This search uses r2SCAN in VASP to calculate the density of 13 crystals that contain sulfur, one at a time, until one comes to 5.286 g/cm³ within 0.100 g/cm³. Already known for all candidates is the mean atomic mass, listed below.

| candidate | structure | mean atomic mass (u) |
|---|---|---|
| Mg3Zn3Se4S2 | Pmn2_1 | 54 |
| Cd2SeS | P3m1 | 84 |
| Au2HgSnSe3S | Cm | 123 |
| WS2 | P4_2/mnm | 83 |
| ZrSi2SnSO7 | Cm | 34 |
| Cr4Se3S3 | R3 | 54 |
| Zn2CdHgS4 | Cm | 72 |
| MgGe2SeS2 | I4/mmm | 52 |
| Sc2Ge2Te3S2 | Cm | 76 |
| Zr2As2S | P-3m1 | 73 |
| Zn4TeSeS2 | Pm | 67 |
| AlGaAg2S4 | I-4 | 55 |
| Mg3Hg2S5 | I-4m2 | 63 |

Earlier results for crystals that contain sulfur show that those with a higher mean atomic mass mostly have a higher density, which helps guide the choice.

The first candidate is Mg3Hg2S5, with a density of 4.399 g/cm³.

The result is below the target. Moving to a higher mean atomic mass, we try WS2 (83 u), which gives 7.455 g/cm³.

A linear estimate from the last two results points to a mean atomic mass of about 69 u. The closest remaining candidate is Zn4TeSeS2 (67 u), which gives 4.918 g/cm³.

By a straight line through the two latest points, the target corresponds to a mean atomic mass of about 69 u. We pick Zn2CdHgS4, at 72 u, and get 5.273 g/cm³.

That matches 5.286 g/cm³ closely enough, so this crystal is the one.